The aim of this search is to find the pressure at which the lattice parameter c of MgCdSn2S4 (Cmmm) reaches 3.9544 Å, within 0.0090 Å. Each setting is checked by a calculation with PBE in VASP 6.6.1. Calculations are limited to a fixed set of settings, namely 0, 2, 4, 6 and 8 GPa.

The search begins at 0 GPa, where the calculation gives 3.9739 Å.

The latest result is too high. The next setting is taken from the side indicated by the fact that pressure usually shortens the lattice parameters, so the search proceeds to 4 GPa, where the value is 3.8907 Å.

The target lies between the results at 0 GPa and 4 GPa, so the next run is at 2 GPa, between the two. It gives 3.9291 Å.

The settings 0 GPa and 2 GPa are neighbours among those available, and the target of 3.9544 Å lies between their results, yet neither result falls within the tolerance. The closest is 0 GPa, with 3.9739 Å. A straight line between the two results reaches the target at about 0.9 GPa.